The pressure needed for a chosen maximum atomic spin moment in VMnS2O2 (Pm)

For VMnS2O2 (Pm), which pressure brings the maximum atomic spin moment to 2.250 μB, within 0.030 μB? We calculate it with PBEsol, using VASP. The settings we can actually compute are 0, 4, 8 and 12 GPa, and no others.

Starting from 0 GPa, we obtain 2.735 μB.

The first run used an end of the available range and gave a value above the target. Only settings on one side remain, so 4 GPa is run next. It gives 2.257 μB.

That lands within the tolerance around the target 2.250 μB, and we stop.